This search uses PBE0@PBE in GPAW to find out at which pressure the band gap of AlGaO3 (Cm) comes to 5.90 eV, within 0.04 eV. The geometries come from an earlier relaxation with PBE. For this, the options are 0, 5, 10 and 20 GPa, with nothing outside that list.

The first run, at 0 GPa, gives 5.41 eV. Run one used an extreme setting, and its value was too low. That leaves settings on one side only, and 10 GPa comes next, giving 5.87 eV. That is within tolerance of the target, so the search stops here after two runs.